We have 12 crystals that contain magnesium. We want one with an effective electron mass of 0.52 mₑ, give or take 0.01 mₑ. Each candidate is calculated separately with PBE+D3(BJ) in CP2K.

Here is the minimum direct gap of each candidate. We know these from earlier calculations.

```json
[
  {"candidate": "RbMgF3 (cubic perovskite)", "minimum direct gap (eV)": 7.300},
  {"candidate": "BaCaMgTeO6 (F-43m)", "minimum direct gap (eV)": 1.719},
  {"candidate": "MgZn2CdTe4 (Cm)", "minimum direct gap (eV)": 1.096},
  {"candidate": "KMgF3 (cubic perovskite)", "minimum direct gap (eV)": 7.459},
  {"candidate": "MgPb5Te3Se3 (P3m1)", "minimum direct gap (eV)": 1.073},
  {"candidate": "Mg2ZnCl6 (C2/m)", "minimum direct gap (eV)": 4.566},
  {"candidate": "MgI2 (CdI2 type)", "minimum direct gap (eV)": 3.485},
  {"candidate": "MgZn4O5 (R3m)", "minimum direct gap (eV)": 0.935},
  {"candidate": "MgTe (zinc blende)", "minimum direct gap (eV)": 2.247},
  {"candidate": "MgZn2CdO4 (Cm)", "minimum direct gap (eV)": 0.720},
  {"candidate": "CsMgF3 (cubic perovskite)", "minimum direct gap (eV)": 6.824},
  {"candidate": "MgAg2GeS4 (I-4)", "minimum direct gap (eV)": 1.163}
]
```

We can lean on earlier results for crystals that contain magnesium. In those, the effective electron mass is mostly larger where the minimum direct gap is larger. So we pick candidates with that in mind.

The search begins with RbMgF3. Its effective electron mass is 0.47 mₑ.

The value is below the target. Next comes a crystal with a larger minimum direct gap: KMgF3, at 7.459 eV. Its result is 0.52 mₑ.

This is close enough to 0.52 mₑ. So this crystal is the one we wanted.